Goal: find the strain along [0001] under uniaxial stress at which the mean nearest-neighbour distance of GaAlAs2 (R3m) reaches 2.4316 Å, within 0.0010 Å. Calculated with LDA in GPAW 26.7.0. We can compute at -2.25, -1.5, -0.75 and 0 % and at no other settings.

First calculation at 0 % gives 2.4386 Å.

Value too high at this point. Stretching a crystal usually moves its atoms apart, so we try -0.75 % next. The run gives 2.4320 Å.

This meets the target of 2.4316 Å. Done after two runs.